# A target elastic constant C11 among crystals of three elements

The aim is to find, among 10 crystals of three elements, a crystal whose elastic constant C11 is 129.9 GPa within 9.0 GPa. Each candidate is calculated in turn with SevenNet-0 in SevenNet 0.13.0. The following values of volume per atom for the candidates come from earlier calculations.

| candidate | structure | volume per atom (Å³) |
|---|---|---|
| ScHfC2 | R-3m | 12.8 |
| Ge4Te3Se | Pm-3m | 26.2 |
| TaNiSi | half-Heusler | 14.9 |
| InNiAu | P3m1 | 16.7 |
| GaFe6Bi | P-6m2 | 13.9 |
| TiSnF6 | Fm-3m | 19.9 |
| NaIF2 | R-3m | 22.6 |
| YGaN2 | P4/mmm | 12.7 |
| MnNi2Pd | I4/mmm | 12.9 |
| Co2Ni3Pt3 | P4mm | 12.8 |

Within crystals of three elements, volume per atom and elastic constant C11 mostly move in opposite directions in earlier results, with a larger volume per atom giving a lower elastic constant C11. This guides which candidate comes next.

The first calculation, for NaIF2, gives 11.0 GPa. That is too low, so a crystal with a smaller volume per atom comes next: TaNiSi, with 14.9 Å³. It gives 232.4 GPa. A linear estimate puts the target near a volume per atom of 18.5 Å³, so TiSnF6, the nearest remaining at 19.9 Å³, comes next. The result is 99.9 GPa. That lies below the target. Choosing a smaller volume per atom leads to InNiAu, at 16.7 Å³, which gives 133.7 GPa. InNiAu gives 133.7 GPa, close enough to 129.9 GPa, after four runs in all.